Among 14 crystals that contain lanthanum, we seek one with a minimum direct gap of 4.47 eV within 0.10 eV. The minimum direct gap is calculated for one candidate at a time with RPBE in SIESTA 5.4.2. Structural relaxation preceded the present calculations and was carried out with PBEsol.

The mean atomic mass of each candidate, already known, is listed below.

| candidate | structure | mean atomic mass (u) |
|---|---|---|
| LaLuO3 | P-3m1 | 72 |
| KLaTiSnO6 | F-43m | 44 |
| LaNbO4 | P-4m2 | 49 |
| LiLaW2S8 | I-4 | 64 |
| Ba2LaNbO6 | C2/m | 60 |
| Ba2LaTaO6 | C2/m | 69 |
| CaLa3As3S | P-6m2 | 89 |
| SrLa3As3S | P-6m2 | 95 |
| LiLaW2O8 | I-4 | 53 |
| KLaHfTiO6 | F-43m | 50 |
| LiLaW2Se8 | I-4 | 95 |
| La2ScAlO6 | R-3 | 45 |
| LaYTa2O8 | C2 | 60 |
| LaLuY2O6 | P3m1 | 59 |

As earlier results for crystals that contain lanthanum show, candidates whose mean atomic mass is higher usually have a minimum direct gap that is smaller. The search is steered by this trend. For the first candidate, CaLa3As3S, the calculation yields 0.83 eV. The value lies below the target. The next candidate, La2ScAlO6, has a lower mean atomic mass of 45 u and gives 4.45 eV. Accordingly, this is the crystal in question, and the search ends here.